**Tuning the Fermi velocity of W (bcc) by biaxial strain in the (111) plane**

At which biaxial strain in the (111) plane does the Fermi velocity of W (bcc) reach 7.941 ×10⁵ m/s, within 0.020 ×10⁵ m/s? We answered this with calculations using PBE in Elk 10.4.9. All structures were relaxed with PBEsol before these calculations. Calculations are available only at -2, -1, 0, +1 and +2 %, so the answer is limited to these settings.

The search began at +1 %, where the value is 8.065 ×10⁵ m/s.

This is too high, and since one run does not show which way to go, we made a second run at +2 %, which gives 7.952 ×10⁵ m/s. With this the target of 7.941 ×10⁵ m/s is met within the tolerance, and the search is complete.